For BaFe2P2 (I4/mmm), the pressure is sought at which the mean nearest-neighbour distance equals 2.4155 Å within 0.0030 Å. All runs use PET-OMat-S in UPET. Calculations are available only at the following settings: 0, 2.5, 5 and 10 GPa.

The search begins at 0 GPa, with a result of 2.4323 Å. So far the result is too high, and pressure usually brings the atoms closer together. The search therefore moves to 2.5 GPa, which gives 2.4146 Å. That result meets the target of 2.4155 Å within the tolerance, so no further runs are needed.